## Target density for Cu2ZnSnS4 (I-4): scan of pressure

At which pressure does the density of Cu2ZnSnS4 (I-4) reach 5.38 g/cm³ within 0.05 g/cm³? Determined by calculations with PBEsol in the unnamed code. Calculations can be run at 0, 0.9, 2.1, 4.5, 9, 15 and 22.5 GPa and at no other settings.

At 0 GPa: 4.70 g/cm³.

Current value: too low. Because pressure raises the density, the search moves to 2.1 GPa and obtains 4.82 g/cm³.

A straight line through the last two results points to about 11.90 GPa. The nearest setting, 9 GPa, gives 5.15 g/cm³.

By a straight line through the last two runs, the target lies at about 13.81 GPa. Run at 15 GPa, the nearest available: 5.38 g/cm³.

That matches 5.38 g/cm³ within tolerance, and the search stops here, after four runs.